The density of Cu2ZnSnS4 (I-4) depends on the biaxial strain in the (001) plane. Which biaxial strain in the (001) plane gives 4.62 g/cm³, within 0.01 g/cm³? PBEsol calculations in VASP 6.6.1 are used to find out. Runs are available only at -1, 0, +1 and +2 %.

First run: 0 %, giving 4.69 g/cm³. So far the value is too high. The search moves to +1 % because stretching a crystal usually lowers its density. Result: 4.66 g/cm³.

A straight line through the two latest runs meets the target at about +2.3 %. At +2 %, the nearest setting, the run gives 4.63 g/cm³. That is close enough to 4.62 g/cm³. Search done after three runs.